Target: a maximum zone-centre phonon frequency without LO shift of 1354.3 cm⁻¹, within 20.0 cm⁻¹, among 13 crystals of four elements. Each candidate is calculated in turn with PET-OMAD-S in UPET 0.3.1. The candidates, with their known mean atomic mass:

```
candidate    structure  mean atomic mass (u)
Ti6AlInC2       P4/mmm                 45.30
TiNb4AlC2        P-6m2                 58.81
Hf2TiMoSi4        Pmmm                 76.64
HfSiGeC           P3m1                 72.80
SrZrB4C4          P4/m                 27.01
CdSnPbTe3         I4mm                136.85
NaLiHgTe2        P-4m2                 97.14
PdPt3Si2Ge2         Pm                111.64
Al4Ga2As3N3       P3m1                 42.85
AlIn6As2P5        I4mm                 72.90
AlIn3Sb2P2        Amm2                 84.61
Li2TlCuS2        P-6m2                 57.65
Li2TaVS6            R3                 43.81
```

Previous results for crystals of four elements indicate that a higher mean atomic mass mostly comes with a lower maximum zone-centre phonon frequency without LO shift. Candidates were chosen with this in mind.

PdPt3Si2Ge2 is calculated first. Its maximum zone-centre phonon frequency without LO shift comes out as 375.2 cm⁻¹.

The value lies below the target. A lower mean atomic mass is therefore sought, and SrZrB4C4, at 27.01 u, gives 1342.5 cm⁻¹.

This crystal matches the target, so the search is stopped. Total: two runs.